**Finding the thickness of a film with (10-10) faces that gives InN (wurtzite) a target surface energy**

Question: at which thickness of a film with (10-10) faces does the surface energy of InN (wurtzite) reach 1.275 J/m², within 0.005 J/m²? Calculations with PBEsol in VASP answer it. Calculations can be done at 6.1, 9.2, 12.3 and 15.3 Å and at no other settings.

The first run, at 15.3 Å, gives 1.366 J/m².

Because the first run already sits at the end of the available range and its result is too high, the search continues on the one remaining side with 12.3 Å, which yields 1.363 J/m².

Moving further in the same direction, to 9.2 Å, gives 1.347 J/m².

Still short of the target, the search goes further to 6.1 Å: 1.274 J/m².

This meets the target of 1.275 J/m² within tolerance, and no further runs are needed.